The search is for a crystal among 12 gold-doped crystals whose maximum gap near the Fermi level is 1.518 eV within 0.070 eV. Calculations with PBEsol in the unnamed code are done for one candidate at a time. Earlier calculations provide distance to the site's neighbours for all candidates, as summarised below.

<table>
<tr><th>candidate</th><th>crystal structure</th><th>defect</th><th>mean distance to neighbours (Å)</th></tr>
<tr><td>Mg2ZnO3</td><td>P2/m</td><td>Au-doped, cell of 48 atoms</td><td>2.28</td></tr>
<tr><td>BaZr2SnO6</td><td>Pmm2</td><td>Au-doped, cell of 40 atoms</td><td>2.33</td></tr>
<tr><td>Cu2ZnSnSe4</td><td>I-42m</td><td>Au-doped, cell of 32 atoms</td><td>2.55</td></tr>
<tr><td>MgZn2Hg2Te5</td><td>I-4m2</td><td>Au-doped, cell of 50 atoms</td><td>2.71</td></tr>
<tr><td>Mg3Zn3SeS5</td><td>P3m1</td><td>Au-doped, cell of 36 atoms</td><td>2.51</td></tr>
<tr><td>Bi2SeO2</td><td>I4/mmm</td><td>Au-doped, cell of 25 atoms</td><td>2.55</td></tr>
<tr><td>CdAs2</td><td>I4_122</td><td>Au-doped, cell of 24 atoms</td><td>2.65</td></tr>
<tr><td>TiO2</td><td>I4_1/amd</td><td>Au-doped, cell of 30 atoms</td><td>2.04</td></tr>
<tr><td>CdP2</td><td>Pna2_1</td><td>Au-doped, cell of 24 atoms</td><td>2.44</td></tr>
<tr><td>MgGeO3</td><td>R-3</td><td>Au-doped, cell of 40 atoms</td><td>2.27</td></tr>
<tr><td>CdSiP2</td><td>I-42d</td><td>Au-doped, cell of 40 atoms</td><td>2.43</td></tr>
<tr><td>LiNbO3</td><td>R3c</td><td>Au-doped, cell of 40 atoms</td><td>2.52</td></tr>
</table>

Since earlier results for gold-doped crystals show that a smaller maximum gap near the Fermi level is mostly found together with a larger distance to the site's neighbours, the candidates were chosen accordingly.

The first candidate is Au-doped CdSiP2, for which a maximum gap near the Fermi level of 0.868 eV is obtained. Too low a value is obtained, so the search moves to a smaller distance to the site's neighbours. Au-doped MgGeO3, at 2.27 Å, gives 1.478 eV. The result lies within tolerance, so this is the crystal being searched for.